Calculations with r2SCAN in the unnamed code determine the pressure at which the lattice parameter a of BaSrZr2O6 (R3m) comes to 5.80 Å, within 0.01 Å. Runs can be performed at 0, 5, 10, 15 and 20 GPa and at no other setting.

Starting at 5 GPa gives 5.85 Å. With the value too high and given that pressure usually shortens the lattice parameters, the next run uses 15 GPa. It gives 5.76 Å. The last two runs, joined by a straight line, reach the target at about 10.6 GPa. The run at 10 GPa, the nearest setting, yields 5.80 Å. The target 5.80 Å is met within the tolerance, which ends the search after three runs.